The biaxial strain in the (001) plane at which MoP2 (C2/m) reaches the volume per atom I was after

Using PET-OMAD-S in UPET 0.3.1, I looked for the biaxial strain in the (001) plane at which the volume per atom of MoP2 (C2/m) equals 14.044 Å³ to within 0.040 Å³. I could only run the calculations at -1.5, 0, +1.5 and +3 %, so the answer has to come from those settings.

I started at 0 % and got 14.320 Å³. So far the value was too high. It is well established that stretching a crystal usually gives it more volume, so the next setting to try was −1.5 %, and it gave 14.029 Å³. That is close enough to the target of 14.044 Å³, so the search ends after two runs.